**Finding the biaxial strain in the (001) plane that gives Zr3HfC2N2 (Cm) the wanted density**

At which biaxial strain in the (001) plane does the density of Zr3HfC2N2 (Cm) reach 8.955 g/cm³, within 0.030 g/cm³? I ran LDA calculations in Quantum ESPRESSO to find out. The settings we could run are -4.5, -3, -1.5 and 0 %. Nothing in between was computed.

First run at 0 %: 8.770 g/cm³. The value so far is too low. Since stretching a crystal usually lowers its density, the next run goes to -1.5 %, which gives 8.966 g/cm³. Close enough to the target of 8.955 g/cm³. Done after two runs.